# Screening of crystals that contain vanadium by volume per atom

Candidates: 16 crystals that contain vanadium. Wanted: a volume per atom of 18.9 Å³, tolerance 0.6 Å³. The volume per atom is computed candidate by candidate with PBE in VASP 6.6.1.

The table lists the mean atomic mass of all candidates, known beforehand.

```
candidate,mean atomic mass (u)
V2CO (P-6m2),32.5
Tb9V3PdRe (Pm),134.0
V2NiPt3Si2 (Pm),100.2
Hf2V3Ge (P6_3/mmc),97.1
Y4VGa12 (Im-3m),73.1
NaVO2 (C2/m),26.5
VMnAs2 (P-3m1),63.9
Er3V9Pd2 (Immm),83.8
TiVO4 (Pmmm),27.1
VZn3 (Cu3Au type),61.8
V6CoCu (P-6m2),53.5
VTlC2 (R3m),69.8
BaLa2V5 (P6_3/mmc),83.7
Li2NbVO6 (R-3),25.4
V2GeSn (P3m1),73.3
TaV4RuO12 (Cmmm),37.7
```

For crystals that contain vanadium, earlier results link mean atomic mass and volume per atom. A higher mean atomic mass mostly means a larger volume per atom. The next candidate is chosen on that basis.

Li2NbVO6 is calculated first. It gives 10.1 Å³. The value is too low, so the search moves to a higher mean atomic mass. BaLa2V5 has 83.7 u, and its result is 24.6 Å³. The two latest results on a straight line point to a mean atomic mass near 60.8 u. Of the remaining crystals, VZn3 is closest, with 61.8 u. It gives 14.0 Å³. By a straight line through the last two points, the target lies at a mean atomic mass of about 71.9 u. The next pick is Y4VGa12 (73.1 u), which gives 19.1 Å³. Y4VGa12 meets the target with 19.1 Å³. The search took four runs.